Question: which of these 10 films with (11-20) faces reaches an ionisation energy of 5.86 eV, within 0.07 eV? I answer it by calculating candidates one by one with LDA in SIESTA. All structures were first relaxed with PBEsol, and I used them as they were.

For each candidate I already know the band gap from earlier calculations:

| candidate | crystal structure | film | band gap (eV) |
|---|---|---|---|
| YInTeSe(11-20) | R3m | 6.3 Å | 1.12 |
| Ga3In2P5(11-20) | R3m | 7.9 Å | 1.20 |
| Al2GaAs2P(11-20) | P3m1 | 5.9 Å | 0.31 |
| Li4CuAuSb2(11-20) | R3m | 4.5 Å | 0.22 |
| In2AsP(11-20) | R3m | 6.3 Å | 0.46 |
| Mg2TeS(11-20) | P3m1 | 6.4 Å | 2.63 |
| GaCuS2(11-20) | P3m1 | 7.5 Å | 1.18 |
| Na3LiS4(11-20) | P-6m2 | 6.5 Å | 1.08 |
| LiTaO3(11-20) | R3c | 5.1 Å | 3.78 |
| AlGa2N3(11-20) | P3m1 | 7.9 Å | 1.79 |

In earlier results for films with (11-20) faces, the ionisation energy is mostly higher when the band gap is larger. This tells me which candidate to try.

First I calculate YInTeSe(11-20): 4.47 eV.

To bring the value up I need a larger band gap, so I calculate AlGa2N3(11-20) (1.79 eV) and find 5.84 eV.

This crystal is the answer, and I need no further candidates.